**Screening films that contain oxygen for a specified density of states near the Fermi level**

We look among 16 films that contain oxygen for one whose density of states near the Fermi level equals 0.541 states/eV per atom to within 0.030 states/eV per atom. Each candidate in turn receives a PBE calculation in VASP 6.6.1. Earlier calculations give the mean nearest-neighbour distance of each candidate, as the following table lists.

```
candidate         crystal structure                     film  mean nearest-neighbour distance (Å)
PtOsO4(010)                    Cmmm                    9.7 Å                                1.989
TiIrO4(010)                    Cmmm                    9.8 Å                                1.946
Mn3Co2O5(001)                     –  11 Å, Co at the surface                                2.047
Sr2CrO4(001)                 I4/mmm                   19.1 Å                                2.115
TiWO4(100)                     Imm2                    6.0 Å                                1.858
LiO2(001)                      Pnnm                    3.9 Å                                1.558
Si4SeO7(110)                      –  12 Å, Se at the surface                                1.826
TiVO4(100)                     Cmmm                    9.8 Å                                1.869
Zn3CuO4(10-10)                    –  11 Å, Cu at the surface                                1.939
Ti3S2O(10-10)                     –    8 Å, O at the surface                                2.298
Ir5Se2O8(100)                     –  11 Å, Se at the surface                                2.029
CoPdSeO(11-20)                  R3m                    4.8 Å                                2.012
NdO(001)                  rock salt                    5.0 Å                                2.421
HfVO4(010)                     Cmmm                   10.0 Å                                1.951
LiNiO2(001)                I4_1/amd                    6.2 Å                                1.940
Mg3Zn2Cu3O8(100)                  –   8 Å, Cu at the surface                                2.078
```

Within films that contain oxygen, a crystal with a larger mean nearest-neighbour distance mostly also has a higher density of states near the Fermi level, according to earlier results. The choice of the next candidate rests on this. The first candidate is Si4SeO7(110), and its density of states near the Fermi level comes out as 0.093 states/eV per atom. Too low a value calls for a larger mean nearest-neighbour distance. With 2.047 Å, Mn3Co2O5(001) fits, and its calculation yields 0.577 states/eV per atom. The last two results, joined by a straight line, point to a mean nearest-neighbour distance of about 2.031 Å. Of the candidates left, Ir5Se2O8(100) (2.029 Å) comes closest, and its calculation returns 0.702 states/eV per atom. Against the rule of thumb, the result for Ir5Se2O8(100) moves away from the target. The mean nearest-neighbour distance is thus only part of the picture, and we go on. Since the result exceeds the target, the next candidate has a smaller mean nearest-neighbour distance. We take TiIrO4(010) (1.946 Å) and find 0.529 states/eV per atom. This crystal matches the target 0.541 states/eV per atom and ends the search after four runs.